Calculations with PBE in PySCF are used to find at which strain along the line at right angles to a shortest lattice vector under uniaxial stress the minimum direct gap of Sn2SeS (single layer) comes to 1.202 eV, within 0.005 eV. The choice of setting is limited to 0, +0.8, +1.6 and +3.2 %.

The first run, at +3.2 %, gives 1.294 eV. The starting setting was at the edge of the range, and its value is too high. So the search can only move one way. Next is +1.6 %, with a result of 1.254 eV. Drawing a straight line through the last two results gives about -0.48 %. At 0 %, the nearest setting, the result is 1.200 eV. That is close enough to 1.202 eV. No further runs are needed.